Question: at which thickness of a film with (11-20) faces does the work function of ZrMoN2 (P-6m2) reach 4.005 eV, within 0.007 eV? Calculations with LDA in Quantum ESPRESSO answer it. Structure relaxation precedes these calculations and uses PBEsol. Runs are possible only at 4.4, 5.9, 7.3 and 8.8 Å.

Starting at 4.4 Å, the calculation returns 3.924 eV.

The first run uses the setting at one end of the range and gives a value that is too low. Only settings on one side remain, so 5.9 Å comes next. It gives 4.004 eV. The result is close enough to the target of 4.005 eV. The search stops here.